This search goes through 11 crystals of three elements one at a time, calculating the band gap with M11-L in VASP 6.6.1, until one reaches 0.96 eV within 0.10 eV. The geometries used here come from an earlier relaxation with r2SCAN. The table lists the known mean atomic mass of every candidate.

| candidate | mean atomic mass (u) |
|---|---|
| Si2PN3 (P2_1) | 21.53 |
| GaAuTe2 (I-42d) | 130.47 |
| HfGe5N8 (R-3m) | 46.69 |
| Ge2PN3 (P2_1) | 36.38 |
| SiGe5N8 (R-3m) | 35.95 |
| Al3NiRh2 (P-3m1) | 57.58 |
| AlGaRh2 (Heusler) | 75.63 |
| Cr4BC (I422) | 38.47 |
| Al3NiCu2 (P-3m1) | 44.46 |
| IrWO4 (I4_1md) | 73.34 |
| NaMgP (P4/nmm) | 26.09 |

Going by earlier results for crystals of three elements, candidates with a higher mean atomic mass should mostly have a smaller band gap, so the choice is made on that basis.

Starting with AlGaRh2, we obtain 0.00 eV. The result is below the target, so we moved to HfGe5N8, whose mean atomic mass is lower at 46.69 u. It gives 0.94 eV. This is the crystal sought, so the search ends here.